A search among crystals that contain copper for a given linear thermal expansion coefficient at 300 K

The aim is to find, among 13 crystals that contain copper, one whose linear thermal expansion coefficient at 300 K is 10.1 ×10⁻⁶/K within 0.2 ×10⁻⁶/K. Candidates are done one at a time, with r2SCAN in VASP 6.6.1.

Earlier calculations give the Debye temperature for each candidate. They are listed below.

```
candidate      structure  elastic Debye temperature (K)
Sr2CuO3             Immm                            453
Cu2HgSiTe4         I-42m                            212
Cu2HgSiS4          I-42m                            302
Cu2HgSiSe4         I-42m                            240
InCu3         Cu3Au type                            293
Cu3PSe4            P-43m                            268
SrCuO2            P4/mmm                            496
Al2Cu       antifluorite                            518
Cu3AsSe4           P-43m                            245
GaInCu2Se4           I-4                            256
InCuSe2            I-42d                            232
Al2Cu             I4/mcm                            427
Ca2CuO3             Immm                            584
```

Earlier results on crystals that contain copper give a trend. Where the Debye temperature is higher, the linear thermal expansion coefficient at 300 K is mostly larger. The choice of candidate follows it.

The first calculation, for Sr2CuO3, gives 11.7 ×10⁻⁶/K. The result lies above the target. Next is Al2Cu (I4/mcm), with a lower Debye temperature of 427 K. It gives 14.4 ×10⁻⁶/K. Against the rule of thumb, Al2Cu (I4/mcm) moved the result further from the target. The Debye temperature alone does not settle it. The search continues. Since the value is too high, a lower Debye temperature is looked for. InCuSe2 (232 K) is chosen and gives 8.2 ×10⁻⁶/K. A linear estimate from the last two results gives a Debye temperature of about 292 K. The nearest remaining candidate is InCu3, with 293 K. Its result is 18.6 ×10⁻⁶/K. By a straight line through the last two results, the target lies near a Debye temperature of 243 K. Cu3AsSe4 comes closest among the rest (245 K) and gives 10.2 ×10⁻⁶/K. This is the crystal that was sought. The search ends.